## Search over biaxial strain in the (0001) plane for a chosen volume per atom of WMoSe4 (P-6m2)

Using rev-vdW-DF2 in VASP, I search for the biaxial strain in the (0001) plane that gives WMoSe4 (P-6m2) a volume per atom of 20.152 Å³, with a tolerance of 0.060 Å³. The workflow only runs at a fixed set of settings, so I can choose among -3.6, -2.4, -1.2 and 0 % and no other values.

Starting at 0 %, I get 20.555 Å³. At this point the result was too high. It is known that stretching a crystal usually gives it more volume, so the next run used -2.4 % and gave 19.809 Å³.

A linear estimate from the last two runs puts the target near -1.3 %, so I run at -1.2 %, the closest setting available. It gives 20.181 Å³. This result is close enough to the target of 20.152 Å³, and I end the search after three runs.